For V2TeI2O (P4mm), the pressure was sought at which the lattice parameter c equalled 8.8743 Å to within 0.0500 Å. All runs used rev-vdW-DF2 in CP2K 2026.2. Runs were possible only at 0, 2, 4 and 8 GPa.

The first run, at 0 GPa, gave 9.2437 Å.

Because pressure usually shortens the lattice parameters, and because the value so far was too high, the search continued with 2 GPa. This run gave 8.8486 Å.

This was within the tolerance, and the search ended after two runs.

Interpolation between the runs placed the exact value of 8.8743 Å at about 1.87 GPa.